Take Ba2N (R-3m). We change its pressure until the c-axis Drude plasma energy is 1.25 eV, within 0.02 eV. The calculations are PBE, done in VASP 6.6.1. The catch is that runs exist for 0, 0.5, 1 and 2 GPa and for nothing in between.

The first run is at 1 GPa. It gives 1.02 eV. The result is too low. We need a second point to see the trend. At 2 GPa we get 1.24 eV. This is close enough to 1.25 eV. We are done, after two runs.